Target volume per atom among crystals of space group P6/mmm

The aim is to find, among 8 crystals of space group P6/mmm, a crystal whose volume per atom is 8.51 Å³ within 0.20 Å³. Each candidate is calculated in turn with GFN1-xTB in tblite 0.8.0. The mean atomic mass is available for all candidates and appears in the following table.

```
candidate	mean atomic mass (u)
Ti	48
LiCdC12	19
CuC6	19
AgC12	19
LiZnC12	15
LiHgC12	25
NiC6	19
LiC12	12
```

We rely on a trend found in earlier results for crystals of space group P6/mmm. A higher mean atomic mass there mostly comes with a larger volume per atom. This trend informs which candidate to try.

Starting with LiCdC12, the result is 11.86 Å³.

This result is too high, so the next candidate should have a lower mean atomic mass. It is LiC12, with a mean atomic mass of 12 u, and gives 8.52 Å³.

This crystal meets the target within the tolerance. The search is complete.